Band gap screening across crystals that contain oxygen

Among 11 crystals that contain oxygen, a crystal with a band gap of 1.7 eV ± 0.1 eV is sought. Candidates are calculated one by one with PBE in SIESTA.

Earlier calculations give the following values of the formation energy for the candidates.

```
candidate            formation energy (eV/atom)
Al2Ga2GeO8 (C2/m)                        −2.244
Sr2HfO4 (I4/mmm)                         −3.364
La2LuYO6 (Pm)                            −3.591
La2O3 (P6/mmm)                           −3.219
SrCaZrSnO6 (P4/mmm)                      −2.775
Ba2FeSnO6 (P4/mmm)                       −2.075
TiTaPb2O6 (P4/mmm)                       −2.290
Ti2NbVO8 (Pmmm)                          −2.917
MgZnCd2O4 (Pm)                           −1.523
Sr3CaSc2Ru2O12 (R3)                      −2.596
Ca2CrCl2O2 (I4/mmm)                      −2.393
```

The selection uses a trend seen in earlier results for crystals that contain oxygen: a higher formation energy mostly comes with a smaller band gap.

The first candidate is Ca2CrCl2O2. Its band gap comes out as 0.5 eV. The value is below the target. The next candidate, Ti2NbVO8, has a lower formation energy (−2.917 eV/atom) and gives 0.0 eV. With Ti2NbVO8, the result moved away from the target instead of toward it. The formation energy alone does not decide, and the search is continued. Since the result falls short of the target, the search turns to La2LuYO6, whose formation energy is lower, at −3.591 eV/atom. Its result is 4.0 eV. Linear estimate from the last two points: target at a formation energy of about −3.203 eV/atom. Closest remaining candidate: La2O3, at −3.219 eV/atom. Result: 1.7 eV. With a deviation from 1.7 eV inside the tolerance, this crystal is the one sought.